# Selecting from single layers by electron affinity

The electron affinity is to be 4.8 eV, within 0.1 eV, for one of 10 single layers. Candidates are calculated singly with HSE06@PBE, using GPAW 26.7.0. The crystal structures had previously been relaxed with PBEsol.

We begin with the band gap of each candidate, known from earlier calculations.

```
candidate  band gap (eV)
HgSbS3               2.2
ZrSn2Se6             1.2
Zr2Se3S              1.6
As2Se2S              2.3
Al3P2N               2.7
Bi4Se5S              1.4
B3P2N                1.5
MgIn2Se4             1.7
ZnWO4                5.6
Ga3P2N               2.2
```

For single layers, earlier results show the electron affinity is mostly smaller where the band gap is larger. That points the way.

We begin with Ga3P2N, which gives 3.2 eV. Too low, so ZrSn2Se6 is tried next, with its smaller band gap of 1.2 eV. Result: 5.2 eV. A straight line through the last two results puts the target at a band gap of about 1.4 eV. Of those left, Bi4Se5S is nearest (1.4 eV) and gives 4.8 eV. That is close enough to the target, so this crystal is the answer.